Which of the crystals of space group Cm that contain oxygen has the wanted density?

The task is to find which of 11 crystals of space group Cm that contain oxygen has a density of 4.1 g/cm³, within 0.1 g/cm³. For this, the density of one candidate after another is calculated with r2SCAN, using VASP 6.6.1. For all candidates, the mean atomic mass is known in advance. It is given in the table below.

\begin{tabular}{lr}
\hline
candidate & mean atomic mass (u) \\
\hline
HfTi2NbO8 & 41.3 \\
Mg2ZrHfTi2O10 & 35.9 \\
BaZr2PbO6 & 62.3 \\
NbVO5 & 32.0 \\
LaYO3 & 55.2 \\
HfGa4Si2GeO14 & 36.8 \\
CaVAsO6 & 29.1 \\
Mg2GeSnO4 & 38.0 \\
Ta3NbN4O4 & 63.0 \\
TaNbW2S2O6 & 66.8 \\
Ag2HgSiTe2SeO & 99.3 \\
\hline
\end{tabular}

From earlier results it is known that, for crystals of space group Cm that contain oxygen, the density is mostly higher when the mean atomic mass is higher. This rule, which is limited to crystals of space group Cm that contain oxygen, is followed here.

The calculation is first made for Ag2HgSiTe2SeO, giving 6.1 g/cm³.

The value is too high. The next candidate is therefore TaNbW2S2O6, whose mean atomic mass of 66.8 u is lower, and 8.4 g/cm³ is found for it.

The rule of thumb does not hold for TaNbW2S2O6: its result has moved away from the target. Other factors besides mean atomic mass must play a part, and the search is continued. A lower mean atomic mass should bring the value down, so NbVO5 is chosen, with 32.0 u. Its result is 4.1 g/cm³.

With this crystal the target is reached, so no further candidates need to be calculated.